Determination of the strain along [001] under uniaxial stress at which MgTe (zinc blende) attains a specified volume per atom

At which strain along [001] under uniaxial stress does the volume per atom of MgTe (zinc blende) come to 33.51 Å³, to within 0.01 Å³? This is answered here by PBEsol calculations using VASP. Runs are limited to the following settings: -1, 0, +1 and +2 %.

Starting at 0 %, the calculation yields 33.39 Å³. A value that is too low has been obtained up to this point. Given that stretching a crystal usually gives it more volume, the next run is made at +2 %. The result is 33.51 Å³. The result agrees with the target, 33.51 Å³, to within the tolerance. The search is therefore stopped.